Of 12 crystals that contain selenium, we looked for one with a density of 5.378 g/cm³ to within 0.100 g/cm³, calculating the density with r2SCAN in VASP for one candidate at a time. Below is the mean atomic mass of each candidate, which was known before the search.

| candidate | structure | mean atomic mass (u) |
|---|---|---|
| Au3AsSe4 | I-42m | 122.71 |
| AlGa2Cd3As3Se3 | Cm | 80.44 |
| GePbSe2 | P4/mmm | 109.44 |
| Cd3TeSe2 | P6_3mc | 103.80 |
| Ba2CuTeSe6 | I4/m | 93.96 |
| MgSnPbSe3 | P3m1 | 97.85 |
| Zn2BeSeS2 | Imm2 | 47.14 |
| V3MoSe8 | C2/m | 73.38 |
| Hg5Te4Se | I-4 | 159.23 |
| Cd3Se2S | R3 | 87.87 |
| Zn2Cd2TeSe2S | Pmm2 | 84.15 |
| Mg3Hg2Se5 | I-4m2 | 86.90 |

For crystals that contain selenium, a higher mean atomic mass had mostly come with a higher density in earlier results, so the search followed that trend.

First, AlGa2Cd3As3Se3 was calculated and gave 5.242 g/cm³.

Too low: the next choice was Zn2Cd2TeSe2S, whose mean atomic mass was higher at 84.15 u. The result was 5.337 g/cm³.

This crystal was the one sought, which ended the search.